# Selecting one of the crystals that contain lead by its formation energy

I want to find which of the 14 crystals that contain lead reaches a formation energy of -0.622 eV/atom, within 0.080 eV/atom. To answer this I calculate one candidate at a time with SevenNet-0 in SevenNet 0.13.0. Earlier calculations give the volume per atom for each candidate, as follows.

```
candidate           volume per atom (Å³)
SrTi2PbO6 (Pmm2)                    14.0
CeGa2PbO6 (R32)                     12.1
Zn2PbTe2Se (Cm)                     31.9
CsKPbH6O6 (R3)                      12.6
SiSn2PbO8 (P2)                      11.6
YbPbTe2 (R-3m)                      33.8
ZrTiPb2O6 (P4/mmm)                  13.8
NaPb2S6I (Fm-3m)                    24.9
BaSnPbO4 (Cmc2_1)                   16.8
Pb4Te2SeS (Pmmm)                    32.2
MgSnPb3Te2Se3 (Cm)                  30.0
TaSnPb2O6 (P4/mmm)                  14.0
RuPbO3 (I4/mcm)                     12.7
ZrTi2Pb3O9 (Cmmm)                   13.4
```

Among crystals that contain lead, a larger volume per atom has mostly gone with a higher formation energy in earlier results, so I chose the next candidate on that basis.

First run: RuPbO3, giving -0.981 eV/atom. Below the target, so next comes BaSnPbO4, whose volume per atom is larger at 16.8 Å³. It gives -1.849 eV/atom. With BaSnPbO4 the result moved away from the target. So volume per atom alone does not settle it, and I continue. Since the result is below the target, I picked a crystal with a larger volume per atom: MgSnPb3Te2Se3, at 30.0 Å³. It gives -0.580 eV/atom. That matches the target of -0.622 eV/atom, and the search ends after three runs.